# Setting the mean nearest-neighbour distance of Co2NiRuSi8 (P2/m) by adjusting the biaxial strain in the (100) plane

At what biaxial strain in the (100) plane does Co2NiRuSi8 (P2/m) reach a mean nearest-neighbour distance of 2.327 Å, to within 0.001 Å? Calculations with PBE in the unnamed plane-wave code answer this. The set of possible runs is fixed: -3.6, -2.4, -1.2 and 0 %.

The first run, at -3.6 %, gives 2.313 Å.

The value so far is too low. Since stretching a crystal usually moves its atoms apart, the next run moves to -2.4 %, which gives 2.316 Å.

The direction was right but the step too short. A run further on, at 0 %, gives 2.327 Å.

This meets the target of 2.327 Å within the tolerance, so no further runs are needed.